This page records a search among 8 crystals of space group I-4 for a Debye temperature of 171.06 K (tolerance 5.00 K). Each candidate was calculated individually with r2SCAN as implemented in VASP 6.6.1.

The table below lists the mean atomic mass of each candidate, which is already known.

| candidate | mean atomic mass (u) |
|---|---|
| In2CdTe4 | 121.8 |
| In2CdS4 | 67.2 |
| Al2CuAuSe4 | 78.8 |
| MgHgSn2As4 | 95.3 |
| Be2SiSnSb4 | 81.5 |
| GeSnS4 | 53.3 |
| Ga4InAs5 | 76.8 |
| In2CdSe4 | 94.0 |

The selection is guided by earlier results for crystals of space group I-4: in these, a higher mean atomic mass mostly goes with a lower Debye temperature.

Starting with Be2SiSnSb4, the result is 302.90 K. The value lies above the target. MgHgSn2As4, whose mean atomic mass is higher at 95.3 u, is therefore calculated next and gives 231.31 K. The next candidate is In2CdTe4, selected for its higher mean atomic mass of 121.8 u, since the previous value was too high. Its result is 158.88 K. The search ends here without a match. Going by the results so far and the rule that guided the search, the wanted crystal should have a mean atomic mass between 95.3 u and 121.8 u, but none of the untried candidates falls in that range. The closest result was that of In2CdTe4, at 158.88 K.